# Selecting from films with (010) faces by electron affinity

The target is an electron affinity of 2.37 eV, within 0.07 eV. The candidates are 8 films with (010) faces. Each is calculated in turn with HSE06 in VASP 6.6.1. The geometry of each crystal was first relaxed with PBE. From earlier calculations we have the following band gaps.

| candidate | crystal structure | film | band gap (eV) |
|---|---|---|---|
| SiCO4(010) | – | 8 Å, O at the surface | 7.58 |
| SiGe3Sn2(010) | Cm | 6.4 Å, H-capped | 1.91 |
| Mg2TeS(010) | Cm | 4.3 Å | 3.84 |
| YScInN3(010) | – | 7 Å, Y at the surface | 2.28 |
| Sc2Se3(010) | Pnma | 5.7 Å | 2.23 |
| GaIn2Sb2As(010) | Imm2 | 13.5 Å | 0.54 |
| MgSiN2(010) | Pna2_1 | 6.5 Å | 3.86 |
| AlGa2As2N(010) | Imm2 | 3.8 Å | 1.52 |

Among films with (010) faces, a larger band gap mostly goes with a smaller electron affinity. Earlier results show this. We use it to pick the next candidate. The search begins with GaIn2Sb2As(010). It gives 4.30 eV. This is too high. So a crystal with a larger band gap comes next. That is MgSiN2(010), with a band gap of 3.86 eV. It gives 2.39 eV. That is the crystal we wanted. The search took two runs.